For Pd (fcc), we search for the share of Pd replaced by Au that gives a longitudinal speed of sound of 3.041 km/s within 0.070 km/s. The calculations use PET-OMAD-S in UPET 0.3.1. Calculations are possible at 0, 25, 50, 75 and 100 % and at no intermediate or further settings.

Our first run uses 75 % and returns 3.485 km/s.

This lies above the target, and a single run does not show which way to go, so we make a second run at 25 %, which gives 3.997 km/s.

This moves away from the target, so the next run lies on the other side, at 100 %. It gives 3.089 km/s.

The value falls within the tolerance, and the search concludes here.